This entry determines the pressure at which NbRu3O8 (Cmmm) attains a volume per atom of 10.83 Å³, within a tolerance of 0.01 Å³. The calculations use PBE and were run in VASP. It should be understood that results can be obtained solely at 0, 2, 4 and 6 GPa.

The first run, at 0 GPa, gives 11.00 Å³.

At this stage the result is too high. It is known that pressure lowers the volume per atom, and the search therefore moves to 4 GPa, where the value is 10.83 Å³. The result is thus close enough to the target, and the search is complete after two runs.